## Choice of share of Se replaced by S for a required mean nearest-neighbour distance in BiSbTe2Se (single layer)

This memo tracks a search on BiSbTe2Se (single layer). The share of Se replaced by S is varied until the mean nearest-neighbour distance is 2.9138 Å within 0.0020 Å. All runs use LDA in VASP 6.6.1. We can run at 0, 33.3, 66.7 and 100 % and at no other setting.

First run, at 100 %: 2.8979 Å. The first run used a setting at the end of the range. Its result was too low. Only settings on one side remain. The next run uses 66.7 %. It gives 2.9046 Å. By a straight line through the last two results, the target lies at about 21 %. Closest setting: 33.3 %. It gives 2.9128 Å. This falls within the tolerance, and the search is done.